The task is to find the strain along [010] under uniaxial stress at which the minimum direct gap of Al3InN4 (Cm) reaches 2.234 eV, within 0.007 eV. Calculations with LDA in Quantum ESPRESSO answer this. A prior relaxation with r2SCAN provided the structures for these calculations. Calculations are available only at -1.5, -0.75, 0, +0.75 and +1.5 %.

The search starts at 0 %. The result is 2.248 eV.

The value so far is above the target. The direction of change is not yet known. A second run at −0.75 % gives 2.214 eV. The target is 2.234 eV. It lies between the results of −0.75 % and 0 %, which are next to each other. Neither is close enough. The best available setting is 0 %, giving 2.248 eV. Interpolating between the two gives about −0.31 %.